### Searching crystals that contain indium for a target band gap

We want a crystal among 10 crystals that contain indium whose band gap is 2.366 eV to within 0.090 eV. Each candidate is calculated separately with PBEsol in Quantum ESPRESSO. All structures were taken from an earlier relaxation with PBE. The mean atomic mass of each candidate is known in advance and given below.

\begin{tabular}{lr}
\hline
candidate & mean atomic mass (u) \\
\hline
BaInF3 (cubic perovskite) & 62 \\
In8As3P5 (Pm) & 81 \\
Sc2AlInN4 (P3m1) & 36 \\
InNi2 (P6\_3/mmc) & 77 \\
YAl2InN4 (Cmmm) & 39 \\
ScInCu2O4 (P-31m) & 44 \\
ScAlInN3 (P2\_1) & 38 \\
YScAlInO6 (R3) & 37 \\
In5Cu2 (I4/mmm) & 100 \\
Al3Ga3In2N8 (Pm) & 39 \\
\hline
\end{tabular}

In earlier results on crystals that contain indium, the band gap was mostly smaller for those with a higher mean atomic mass. This trend guides the choice.

1. The first candidate is YScAlInO6, with a band gap of 3.583 eV.
2. Since the value exceeds the target, we pick BaInF3, with a higher mean atomic mass of 62 u. Its result is 0.000 eV.
3. A straight line through the two latest results reaches the target at a mean atomic mass near 45 u. ScInCu2O4 has the closest mean atomic mass of the remaining crystals, 44 u, and yields 1.116 eV.
4. This is too low, so the next candidate has a lower mean atomic mass: ScAlInN3, at 38 u. It gives 2.332 eV.

This is the crystal the search was looking for. It took four runs.